# Screening sheets that contain molybdenum by ionisation energy

The task is to find which of 10 sheets that contain molybdenum has an ionisation energy of 4.750 eV, within 0.100 eV. The ionisation energy is calculated for one candidate at a time with LDA in CP2K 2026.2. For each candidate, the mean nearest-neighbour distance is already available from earlier calculations. The values are as follows.

```
candidate          form  mean nearest-neighbour distance (Å)
Mo2Te3Se       2 layers                                2.611
MoO3       single layer                                1.768
MoSeS          2 layers                                2.429
MoTeSe     single layer                                2.582
MoTe2      single layer                                2.706
MoSe2          2 layers                                2.510
MoS3       single layer                                2.184
Mo3Se2S4   single layer                                2.410
CdMoSeO6   single layer                                1.813
MoS2           2 layers                                2.386
```

Among sheets that contain molybdenum, a larger mean nearest-neighbour distance has mostly gone with a lower ionisation energy in earlier results, and the search uses this to choose the next candidate.

First up is Mo3Se2S4, with a result of 5.773 eV.

The target lies below this result, so the search continues with Mo2Te3Se, which has a larger mean nearest-neighbour distance of 2.611 Å. It yields 4.680 eV.

That is close enough: Mo2Te3Se gives 4.680 eV. The search took two runs.